**Screening of crystals that contain magnesium for elastic constant C11**

Which of 10 crystals that contain magnesium has an elastic constant C11 of 299 GPa, within 9 GPa? To answer this, the elastic constant C11 is calculated for one candidate at a time with PET-OMat-S in UPET 0.3.1.

The following table lists the mean nearest-neighbour distance of each candidate, known from earlier calculations.

```
candidate         mean nearest-neighbour distance (Å)
Mg2TeSe (P-6m2)                                 2.857
Mg3Cu3P4 (P-43m)                                2.422
LiMg2 (P-3m1)                                   3.080
MgAgSb (P4/nmm)                                 2.927
MgNbPt2 (P4/mmm)                                2.801
MgTi2CoO6 (R3)                                  1.918
MgHgS2 (P-4m2)                                  2.502
MgRhAs2 (R3m)                                   2.423
MgSi2GeP4 (I-4)                                 2.341
CaMg2As2 (P-3m1)                                2.751
```

For crystals that contain magnesium, earlier results indicate that the elastic constant C11 is mostly lower where the mean nearest-neighbour distance is larger. This trend guides the choice.

1. For the first candidate, MgAgSb, the elastic constant C11 comes out as 74 GPa.
2. Too low a result leads to MgTi2CoO6, a candidate with a smaller mean nearest-neighbour distance (1.918 Å). The calculation gives 301 GPa.

Since its value falls within the tolerance, this crystal is the one sought.